## Matching a required mean nearest-neighbour distance among crystals that contain nickel

The search covers 15 crystals that contain nickel for a mean nearest-neighbour distance of 2.5144 Å ± 0.0100 Å. Each candidate is calculated separately with MACE-MPA-0 in MACE. Mean atomic mass is already known for each candidate:

```
candidate,structure,mean atomic mass (u)
HfVNi6,P-6m2,72.70
NiMoP,P-62m,61.87
FeNi2Pt,Heusler,92.08
NiPd,CsCl type,82.56
NbNiSi,half-Heusler,59.89
CoNiWSi6,P3m1,52.22
Co3NiRuSi10,Imm2,41.16
Ti4Ni5SiGe2,C2,54.86
Ni3Te2,P2_1/m,86.26
CoNi4Cu,Cm,59.54
CoNi3Pd2,Amm2,74.64
Mn2In8NiCu,P422,95.89
GaCo4Ni3,P4/mmm,60.19
Ni5PtSi4Ge2,Pm,62.18
Ni4CuAg7Sn4,Pm,95.52
```

Earlier results for crystals that contain nickel show that those with a higher mean atomic mass mostly have a larger mean nearest-neighbour distance. This guides the choice of the next candidate.

1. The first candidate is Ni3Te2, with a mean nearest-neighbour distance of 2.5281 Å.
2. To bring the value down, CoNi3Pd2 (mean atomic mass 74.64 u, so lower) is tried: 2.5159 Å.

The target is met within the tolerance, and this crystal ends the search.